**Se (P3_121): finding the biaxial strain in the (0001) plane that gives a chosen mean nearest-neighbour distance**

At which biaxial strain in the (0001) plane does the mean nearest-neighbour distance of Se (P3_121) come to 2.444 Å, within 0.001 Å? I answered this with PBE+D3(BJ) calculations in VASP. Runs can be done at -2, -1, 0, +1 and +2 % and at no other setting.

My first run was at -1 %. It gave 2.450 Å. The result lies above the target, but one run says nothing about the direction, so I added a run at -2 %. That gave 2.455 Å. A linear estimate from the last two runs points to about +0.2 %. I used 0 %, the closest available setting, and it gave 2.445 Å. Since this lies within the tolerance, no further runs were needed. The search took three runs in total.